## Selection from films that contain silicon on the basis of ionisation energy

We require a crystal, from 13 films that contain silicon, whose ionisation energy is 4.80 eV (tolerance 0.10 eV). Each candidate is calculated in turn with the unnamed code at the r2SCAN level.

The mean nearest-neighbour distance of each candidate is known from earlier calculations and is listed below.

```
candidate       crystal structure    film  mean nearest-neighbour distance (Å)
LaCoSi(100)                P4/nmm   4.0 Å                                2.256
CaLi2SiO4(100)              I-42m  12.6 Å                                1.790
Ag2SiSe3(100)              Cmc2_1   6.0 Å                                2.369
KAgSiO3(001)                 C2/c   7.5 Å                                1.876
SiO2(100)                P4_32_12   7.5 Å                                1.614
CuSiAsS(11-20)                R3m   9.4 Å                                2.211
HfSiO4(10-10)              P6_3mc   5.1 Å                                1.685
MgSiN2(11-20)                P3m1   7.7 Å                                1.762
Cu2SiS3(110)               Cmc2_1  16.3 Å                                2.157
Cd2SiSnP4(100)                I-4  11.5 Å                                2.359
CdAg2SiS4(100)              I-42m  13.8 Å                                2.258
Cu2SiTe3(100)                Imm2   4.2 Å                                2.467
SiGeN2O(100)                 P2_1   9.5 Å                                1.674
```

Past results for films that contain silicon suggest that a larger mean nearest-neighbour distance mostly means a lower ionisation energy, and this is used to guide the search. SiO2(100) was calculated first and gives 8.26 eV. Being too high, this points towards a larger mean nearest-neighbour distance. The candidate Cd2SiSnP4(100), with a mean nearest-neighbour distance of 2.359 Å, gives 5.18 eV. The last two results, joined by a straight line, point to a mean nearest-neighbour distance of about 2.451 Å. Cu2SiTe3(100), with 2.467 Å, is the closest remaining candidate and gives 4.75 eV. That identifies the crystal sought. The search is complete after three runs.